We search 13 films with (110) faces that contain nitrogen for one whose electron affinity equals 2.01 eV within 0.10 eV. Each candidate in turn gets a calculation with PBEsol in VASP.

We know the band gap of each candidate from earlier calculations, and the table shows these values.

\begin{tabular}{lrrr}
\hline
candidate & crystal structure & film & band gap (eV) \\
\hline
B3P2N(110) & – & 10 Å, N at the surface & 0.6 \\
Ga5In2N7(110) & – & 11 Å, In at the surface & 0.2 \\
ScAlN2(110) & P4/mmm & 10.7 Å & 1.2 \\
SiN2(110) & Pa-3 & 9.4 Å & 0.5 \\
Sc3Al2N5(110) & I4/mmm & 8.7 Å & 0.8 \\
ScAlGaN3(110) & I4mm & 8.6 Å & 1.6 \\
HfNF(110) & half-Heusler & 9.1 Å & 3.1 \\
CaGeN2(110) & I-42d & 5.7 Å & 1.7 \\
Li4PC2N3(110) & Amm2 & 8.0 Å & 3.0 \\
Sc4AlN5(110) & I4/m & 4.9 Å & 1.4 \\
TaNO(110) & C2/m & 11.1 Å & 2.1 \\
MgSiN2(110) & I-42d & 8.2 Å & 2.5 \\
ScAl2InN4(110) & Imma & 10.8 Å & 1.5 \\
\hline
\end{tabular}

Earlier results for films with (110) faces that contain nitrogen guide the search. In these crystals, the electron affinity is mostly smaller when the band gap is larger.

1. Starting with ScAl2InN4(110), we find an electron affinity of 2.89 eV.
2. A larger band gap should bring the value down, so we try TaNO(110) (2.1 eV) and find 4.35 eV.
3. TaNO(110) does not follow the rule of thumb: its result lies further from the target, so more than the band gap matters. A larger band gap should bring the value down, so we try HfNF(110) (3.1 eV) and find 1.93 eV.

HfNF(110) meets the target with 1.93 eV, after three runs.